This entry searches 10 films that contain oxygen for one with an electron affinity of 2.9 eV, within 0.1 eV. Each candidate is calculated in turn with SCAN in VASP. All calculations start from structures that had already been relaxed with PBE.

Here are the candidates together with their band gap, as found in earlier calculations.

\begin{tabular}{lrrr}
\hline
candidate & crystal structure & film & band gap (eV) \\
\hline
TaNO(001) & P2\_1/c & 10.3 Å & 2.12 \\
TiO2(001) & Pbcn & 7.4 Å & 2.48 \\
Ga2Ge2O7(001) & C2/c & 9.3 Å & 3.21 \\
NbVO5(010) & Cm & 3.7 Å & 2.52 \\
ZrHfO4(001) & P2\_1/c & 10.8 Å & 4.03 \\
SnO2(0001) & P3\_221 & 10.6 Å & 2.08 \\
Al2O3(0001) & R-3c & 6.6 Å & 5.63 \\
YTaO4(100) & I-4m2 & 8.0 Å & 3.96 \\
SiGeO4(001) & P2\_1/c & 4.7 Å & 1.94 \\
Hf2Ge3O10(001) & – & 7 Å, Hf at the surface & 1.87 \\
\hline
\end{tabular}

Earlier results for films that contain oxygen show that those with a larger band gap mostly have a smaller electron affinity, which helps guide the choice. A first calculation for TiO2(001) yields an electron affinity of 4.5 eV. Since the result is above the target, a crystal with a larger band gap comes next. YTaO4(100), at 3.96 eV, gives 2.9 eV. This crystal is within the tolerance, and the search is complete.